The aim here is to find the biaxial strain in the (001) plane at which the density of Si3Ge2Sn (Imm2) equals 4.25 g/cm³ to within 0.01 g/cm³. The calculations use PBEsol as implemented in VASP 6.6.1. Calculations are available only at -2.4, -1.2, 0, +1.2 and +2.4 %.

At 0 %, the starting point, the value is 4.19 g/cm³. So far the value is too low. It is known that stretching a crystal usually lowers its density. The next run accordingly used -2.4 % and obtained 4.31 g/cm³. A straight line through the previous two results crosses the target at about -1.2 %. Taking the nearest available setting, -1.2 %, yields 4.25 g/cm³. With this result inside the tolerance, the search is complete.

All runs described in this section are collected in the following table, in the order in which they were performed.

| strain (%) | density (g/cm³) |
|---|---|
| 0 | 4.19 |
| -2.4 | 4.31 |
| -1.2 | 4.25 |